Here the task was to find, among 11 crystals of four elements, a crystal with a density of 2.5 g/cm³ (tolerance 0.3 g/cm³). We worked through them one by one with PBE calculations in CP2K 2026.2. We already had the mean atomic mass for each candidate, as the table below shows.

\begin{tabular}{lrr}
\hline
candidate & structure & mean atomic mass (u) \\
\hline
Li3NbTeS3 & R3m & 42.2 \\
TaNbCN & Pmm2 & 75.0 \\
CoPtSiGe & Pmm2 & 88.7 \\
Ni2PdPtSi4 & Pm & 66.4 \\
Cs2SnPbI6 & P4/m & 135.3 \\
VW2SiGe5 & Cm & 90.0 \\
CaLa2SnO6 & P2\_1/c & 53.3 \\
Na2CaOF2 & P4/mmm & 23.3 \\
PdPtTe2Se2 & Pm & 119.1 \\
Ca2VSbO6 & P2\_1/c & 34.9 \\
CoNi2IrSi8 & P2/m & 49.4 \\
\hline
\end{tabular}

Among crystals of four elements, earlier results showed a higher mean atomic mass mostly going with a higher density, and that guided which candidate we picked.

1. The search began with Cs2SnPbI6, at 4.5 g/cm³.
2. To bring the value down, the next pick had a lower mean atomic mass. It was PdPtTe2Se2, whose mean atomic mass was 119.1 u, and the result was 8.4 g/cm³.
3. For PdPtTe2Se2 the value went the wrong way, which showed that mean atomic mass did not tell the whole story. The search continued. Since the result was above the target, we moved to a lower mean atomic mass and took CaLa2SnO6 (53.3 u), which gave 5.9 g/cm³.
4. With the result above the target, we chose Na2CaOF2, which had a lower mean atomic mass at 23.3 u, and got 2.3 g/cm³.

This was the crystal we wanted, so we stopped there.